To determine the strain along [100] under uniaxial stress at which LaYAl2O6 (Imm2) attains a volume per atom of 10.37 Å³, within 0.01 Å³, a series of PBEsol calculations was carried out in VASP 6.6.1. Calculations are available only at -1.6, -0.8, 0, +0.8 and +1.6 %, so the search is confined to these settings.

The value obtained at 0 %, the starting point, is 10.47 Å³. Because stretching a crystal usually gives it more volume, a result that is too high points to the side of the range where -0.8 % lies, and the run at that setting gave 10.42 Å³. Drawing a straight line through the last two points suggests a setting of about -1.60 %. The calculation at -1.6 %, the nearest possible value, gives 10.38 Å³. This is close enough to the target of 10.37 Å³, and the search ended after three runs.